# Finding a target minimum direct gap among crystals of space group P3m1

Among 12 crystals of space group P3m1, one with a minimum direct gap of 4.553 eV ± 0.100 eV is to be found. G0W0@PBE calculations in VASP are made for one candidate at a time. The crystal structures had been relaxed with r2SCAN before these calculations. Known values of mean atomic mass for all candidates are given in the following table.

| candidate | mean atomic mass (u) |
|---|---|
| GaBP2 | 36 |
| SiC5 | 15 |
| ZrSiC2 | 36 |
| GaAlAs2 | 62 |
| HfSiC2 | 58 |
| TiSiC2 | 25 |
| Ca3SiS | 36 |
| ScAlN2 | 25 |
| GeC | 42 |
| AlIn3N4 | 53 |
| BaTiS3 | 56 |
| BaTiTe3 | 114 |

Previous calculations on crystals of space group P3m1 mostly show a smaller minimum direct gap for those with a higher mean atomic mass. The search was guided accordingly. BaTiTe3 is calculated first, and its minimum direct gap comes out as 0.869 eV. Too low a value is found, so the search moves to a lower mean atomic mass. For GeC, with 42 u, 4.128 eV is obtained. With the result below the target, GaBP2 is calculated next, as its mean atomic mass of 36 u is lower. This yields 1.803 eV. For GaBP2, the value moved away from the target, contrary to the rule of thumb. The mean atomic mass is therefore not the only factor, and the search goes on. Since the value is too low, a lower mean atomic mass is looked for. SiC5 (15 u) is chosen and gives 4.516 eV. With this, the sought crystal is found, and no further candidates were calculated.